The aim is to establish, by vdW-DF-C09 calculations in SIESTA, the pressure at which the band gap of YH2F (P4/mmm) equals 2.349 eV to within 0.020 eV. Runs are limited to 0, 1.5, 3 and 6 GPa, and no intermediate settings are available.

The first run, at 6 GPa, gives 2.099 eV. The first result, taken at the end of the range, falls short of the target. That leaves settings on one side only, and 1.5 GPa is tried next, giving 2.344 eV. The result is within tolerance of the target of 2.349 eV, and the search closes here.